Among 10 crystals that contain chlorine, one with a band gap of 4.9 eV, within 0.1 eV, is sought. Candidates are calculated one at a time with HSE06@PBE in GPAW 26.7.0. The geometries come from an earlier relaxation with PBE+D3(BJ).

For all candidates, the mean atomic mass is known in advance:

| candidate | structure | mean atomic mass (u) |
|---|---|---|
| ZnCl2 | R-3m | 45.43 |
| Ba2SnPbCl8 | P4mm | 73.68 |
| BiSCl | Pnma | 92.16 |
| CaMgCd2Cl8 | P2/m | 47.73 |
| TaBiCl8 | P2 | 67.35 |
| BiSbI3Cl3 | P3 | 102.22 |
| Sb2PI2Cl | Pmc2_1 | 93.96 |
| ZrHfBr2Cl6 | P1 | 64.22 |
| HfCl2F2 | Cmmm | 57.48 |
| SiPbCl6 | C2 | 56.00 |

Since earlier results for crystals that contain chlorine mostly pair a higher mean atomic mass with a smaller band gap, the search is steered accordingly.

Starting with Ba2SnPbCl8, the result is 4.0 eV.

The result is too low, which points to a lower mean atomic mass. The next candidate is therefore ZrHfBr2Cl6, with a mean atomic mass of 64.22 u, and it gives 4.7 eV.

Drawn through the last two results, a straight line meets the target at a mean atomic mass of about 61.52 u. Nearest among those left is HfCl2F2, at 57.48 u. It yields 4.9 eV.

The result meets the target of 4.9 eV within the tolerance, so this is the crystal sought.